Calculations with PBEsol in GPAW serve to find the biaxial strain in the (0001) plane that brings the band gap of GeC (R-3m) to 0.504 eV, to within 0.030 eV. Calculations are available only at -2.4, -1.2, 0, +1.2 and +2.4 %, so the answer must be chosen from these settings.

At +2.4 %, the starting point, the result is 0.622 eV. A value above the target at the extreme first setting leaves only the settings on one side. Of these, +1.2 % comes next and yields 0.518 eV. The result is within the tolerance, which ends the search after two runs.